The question is at which pressure the band gap of AlAgSe2 (I-42d) reaches 1.099 eV, within 0.005 eV. I answered it with PBEsol calculations in the unnamed plane-wave code. At the moment the only settings I can compute are 0, 0.5, 1, 1.5 and 2 GPa.

Starting at 0 GPa, I got 1.075 eV.

My first run sat at the very end of the available settings. Its value came out too low. So the search can only move in one direction. I ran 0.5 GPa next. The result is 1.099 eV.

That result meets the target within the tolerance. No further runs are needed.